**Mg3Zn2O5 (C2/m): matching a target strain normal to the plane by adjusting the biaxial strain in the (001) plane**

Our aim is a strain normal to the plane of −0.995 % for Mg3Zn2O5 (C2/m), within 0.100 %. The setting to vary is the biaxial strain in the (001) plane, and each run is a rigid-ion Morse calculation in LAMMPS 22 Jul 2025. Runs can be done at -1.6, -0.8, +0.8 and +1.6 %, but not at any setting in between or beyond.

Our starting point is −1.6 %, which gives 1.159 %. The current result is too high. Given that a crystal that is stretched in a plane usually gets thinner across it, the setting +0.8 % is the sensible next step, and it yields −0.536 %. A straight line through the last two runs reaches the target at about +1.45 %. The nearest available setting is +1.6 %, which gives −1.041 %. This lies within the tolerance, and we stop here after three runs.